We search 14 crystals of space group P3m1 that contain sulfur for one with a minimum optical phonon frequency of 17.16 cm⁻¹ to within 2.00 cm⁻¹, running PBE calculations in VASP 6.6.1 one candidate at a time.

From earlier calculations we already know the mean nearest-neighbour distance of each candidate:

\begin{tabular}{lr}
\hline
candidate & mean nearest-neighbour distance (Å) \\
\hline
MgCd3Te2S2 & 2.6326 \\
MgHgS2 & 2.5051 \\
MgCuSeS & 2.3628 \\
ZnPbS2 & 2.4881 \\
Cd2SnSeS2 & 2.6561 \\
Zn3CdSe2S2 & 2.4428 \\
MnCdS2 & 2.4583 \\
MgZnS2 & 2.3855 \\
MgCdS2 & 2.4936 \\
Hg2SeS & 2.6305 \\
Hg4TeSe2S & 2.6938 \\
Zn2Cd4TeS5 & 2.4882 \\
LaLuSO2 & 2.2396 \\
Mg3Se2S & 2.5263 \\
\hline
\end{tabular}

For crystals of space group P3m1 that contain sulfur, earlier results suggest a simple guide: a larger mean nearest-neighbour distance usually comes with a lower minimum optical phonon frequency. The search begins with MgZnS2, which gives 76.47 cm⁻¹. Since the result is above the target, we pick a crystal with a larger mean nearest-neighbour distance, namely Hg4TeSe2S (2.6938 Å). It gives 18.29 cm⁻¹. This is close enough, so the search ends with this crystal after two runs.